The question for this entry: at which biaxial strain in the (0001) plane does the minimum direct gap of CsMgCl3 (P6_3/mmc) reach 5.92 eV, within 0.01 eV? We answer it with r2SCAN+D4 calculations in VASP 6.6.1. We did not relax the structures again here. They come from an earlier relaxation with PBE. Only -0.5, 0, +0.5 and +1 % are available as settings for a run.

The first run, at 0 %, gives 5.88 eV. Below target. To learn which way the value moves, we run at +0.5 % as well and obtain 5.85 eV. The linear estimate from the two latest results is about −0.67 %. At −0.5 %, the nearest available setting, the result is 5.91 eV. This is close enough. The answer is −0.5 %, with 5.91 eV.

The runs described above are listed below in the order in which they were made.

| strain (%) | minimum direct gap (eV) |
|---|---|
| 0 | 5.88 |
| 0.5 | 5.85 |
| −0.5 | 5.91 |